Here the task is to find which pressure gives BeO (wurtzite) a density of 3.191 g/cm³, within 0.010 g/cm³, and LDA calculations in ABINIT 10.8.3 do the work. What we have to work with is a fixed set of settings, namely 0, 5, 10 and 20 GPa.

First we try 0 GPa. That gives 3.131 g/cm³. The value so far is too low, and since pressure raises the density, the next setting to try is 5 GPa, which gives 3.197 g/cm³.

This lands close enough to 3.191 g/cm³, so we are done after two runs. Exactly 3.191 g/cm³ would come at about 4.55 GPa, interpolating between the runs.